For Co3NiGe4 (R3), which biaxial strain in the (0001) plane brings the mean nearest-neighbour distance to 2.3471 Å, within 0.0004 Å? We calculate it with LDA, using CP2K. Any run has to use one of -1.6, -0.8, 0, +0.8 and +1.6 %. Settings in between are not available.

We start at 0 % and get 2.3416 Å.

The value so far is too low. Since stretching a crystal usually moves its atoms apart, the next setting to try is +1.6 %, and it gives 2.3484 Å.

The target lies between the results at 0 % and +1.6 %, so we try +0.8 % in between. It gives 2.3474 Å.

That is inside the tolerance. No further runs are needed.

For reference, the table collects all runs from above in the order they were carried out.

| strain (%) | mean nearest-neighbour distance (Å) |
|---|---|
| 0 | 2.3416 |
| 1.6 | 2.3484 |
| 0.8 | 2.3474 |